### Search over pressure for a wanted lattice parameter a of Mg2Co3Cu3C2 (P-4m2)

It was to be found at which pressure the lattice parameter a of Mg2Co3Cu3C2 (P-4m2) comes to 3.82 Å, within 0.01 Å. For this, calculations were run with PBEsol in VASP. The settings at which runs are possible are limited to 0, 2.5, 5 and 7.5 GPa.

A value of 3.78 Å was obtained from the first run, at 5 GPa. It is known that pressure usually shortens the lattice parameters. With the current value too low, the search was therefore moved to 2.5 GPa, where 3.80 Å was found. A linear estimate from the last two runs puts the target at about 0.0 GPa, so the nearest setting available, 0 GPa, was used next. It gave 3.82 Å. The tolerance is met by this value, so the search was concluded.